### Searching among crystals that contain niobium for a target formation energy

Here the search runs over 10 crystals that contain niobium, seeking a formation energy of −2.70 eV/atom within 0.10 eV/atom. We compute one candidate at a time, with SevenNet-0 in SevenNet 0.13.0.

For reference, the table below lists the mean nearest-neighbour distance of every candidate, taken from earlier calculations.

| candidate | structure | mean nearest-neighbour distance (Å) |
|---|---|---|
| HfTa2NbMo4 | P4/mmm | 2.81 |
| Nb2CN | Imm2 | 2.24 |
| NbMoCN | P3m1 | 2.20 |
| NbCuO3 | C2/m | 1.88 |
| ZrTi2NbO8 | I-4m2 | 1.87 |
| TiNbC2 | P4/mmm | 2.21 |
| Sr2HfNbO6 | P4/mmm | 2.22 |
| NbGe2 | I4/mmm | 2.81 |
| NbO2F | Amm2 | 1.94 |
| TiNb | Cmmm | 2.80 |

Among crystals that contain niobium, a larger mean nearest-neighbour distance has mostly gone together with a higher formation energy in earlier results, and we use this to choose.

1. The first candidate is TiNb, with a formation energy of 0.00 eV/atom.
2. The result lies above the target. We therefore move to NbO2F, with a smaller mean nearest-neighbour distance of 1.94 Å, and obtain −2.66 eV/atom.

Since the result lies within the tolerance, this is the crystal sought and no further candidates need checking.